This search goes through 14 crystals of space group R3m, calculating the maximum zone-centre phonon frequency without LO shift of each in turn with LDA in SIESTA 5.4.2, until one reaches 743.1 cm⁻¹ within 20.0 cm⁻¹. Earlier calculations give the mean nearest-neighbour distance of each candidate:

| candidate | mean nearest-neighbour distance (Å) |
|---|---|
| MgGeSeC | 2.0899 |
| MgHgTeSe | 2.6603 |
| BiAs | 2.8281 |
| ZnGeN2 | 1.8690 |
| Al4As3P | 2.4149 |
| InBPN | 1.8071 |
| In5Sb2As2P | 2.6473 |
| MgCdSe2 | 2.5642 |
| ScBiTeSe2 | 2.7760 |
| VBiC2 | 2.0049 |
| Pt2TeS | 2.4655 |
| MgSnN2 | 2.0444 |
| NbBiC2 | 2.1170 |
| AuBiPI | 2.7841 |

Earlier results for crystals of space group R3m show that those with a larger mean nearest-neighbour distance mostly have a lower maximum zone-centre phonon frequency without LO shift. This guides the choice. The first candidate is MgCdSe2, and its maximum zone-centre phonon frequency without LO shift comes out as 295.6 cm⁻¹. Below target, so the search moves to a smaller mean nearest-neighbour distance: MgSnN2 at 2.0444 Å gives 666.4 cm⁻¹. Drawing a straight line through the last two points suggests a mean nearest-neighbour distance of roughly 1.9369 Å, so ZnGeN2 (1.8690 Å) is next. It gives 783.4 cm⁻¹. Linear estimate: a mean nearest-neighbour distance near 1.9294 Å. The closest remaining candidate is VBiC2 at 2.0049 Å, which yields 732.4 cm⁻¹. This crystal is the one sought, matching 743.1 cm⁻¹. The search ends after four runs.